We sought the biaxial strain in the (0001) plane at which AlGaPN (P3m1) had a density of 3.972 g/cm³, within 0.010 g/cm³, and answered the question with PBEsol in Quantum ESPRESSO 7.5. Only the settings -2, -1, 0, +1 and +2 % were open to calculation.

At 0 %, the first calculation yielded 3.912 g/cm³.

The current result was too low. As stretching a crystal usually lowers its density, the setting was moved to -1 %, where the value came out at 3.973 g/cm³. Since the value was within the tolerance, the search concluded, having required two runs in all.